The aim here is to find the biaxial strain in the (10-10) plane at which SrAuAs (P6_3/mmc) has a volume per atom of 24.370 Å³, within 0.100 Å³. The calculations use PBE in the unnamed code. The available runs cover -3, -1.5, 0, +1.5 and +3 %, and nothing in between or beyond.

The first run, at 0 %, gives 25.387 Å³. So far the result is too high. We know that stretching a crystal usually gives it more volume, so the search moves to −3 %. That run gives 24.340 Å³. That counts as a match for the target, and the search ends here after two runs. An interpolation between the runs puts the exact value of 24.370 Å³ at about −2.91 %.